The aim was to find the shear strain between [001] and [100] at which the Fermi velocity of WMoN2 (Pmm2) reached 5.411 ×10⁵ m/s, within 0.006 ×10⁵ m/s. This was done with LDA calculations in FLEUR. Prior to these calculations, PBEsol had been used to relax the crystal structures. The calculations were restricted to the settings 0, +1.5, +3 and +4.5 %, and no other values were accessible.

Starting at +1.5 %, the first result was 5.398 ×10⁵ m/s. The value was too low. Since one run alone did not show which way to go, a second run followed at 0 %, giving 5.413 ×10⁵ m/s. This was within the tolerance, and the search ended there.